**Density of crystals of space group P-3m1: screening for a target value**

Target: density of 5.334 g/cm³, within 0.200 g/cm³, among 14 crystals of space group P-3m1. Method PBE+D3(BJ), program GPAW, one candidate per run.

Already available for all candidates is the mean atomic mass:

\begin{tabular}{lr}
\hline
candidate & mean atomic mass (u) \\
\hline
Nb2TeSe3 & 91.72 \\
Hf5Se4S6 & 93.38 \\
TaNbS4 & 67.02 \\
HfSnTe4 & 134.60 \\
Y2SeS2 & 64.18 \\
Sr2Li2Mg2O5 & 28.88 \\
Al2S3 & 30.03 \\
ZnAg2SiSe4 & 78.14 \\
LiTi3Se6 & 62.44 \\
MgAl2H8 & 7.85 \\
SiSn3Se8 & 84.67 \\
Mo2TeSe3 & 92.74 \\
W2SeS3 & 90.47 \\
ZrHf4Se10 & 106.33 \\
\hline
\end{tabular}

Earlier results for crystals of space group P-3m1 show that those with a higher mean atomic mass mostly have a higher density. This trend, which holds for crystals of space group P-3m1, was used to guide the choice. For HfSnTe4, taken first, the density is found to be 7.444 g/cm³. This is too high, so a crystal with a lower mean atomic mass is taken next: Hf5Se4S6, with 93.38 u. It gives 6.858 g/cm³. Since the result is too high, TaNbS4 follows, its mean atomic mass being lower at 67.02 u. It gives 6.063 g/cm³. A straight line through the last two results puts the target at a mean atomic mass of about 42.85 u. Of those left, Al2S3 comes nearest (30.03 u) and gives 2.743 g/cm³. From a straight line through the latest two points, a mean atomic mass of about 58.90 u is expected. LiTi3Se6 (62.44 u) is calculated next: 5.364 g/cm³. This result meets the target of 5.334 g/cm³, so the crystal sought has been found, after five runs.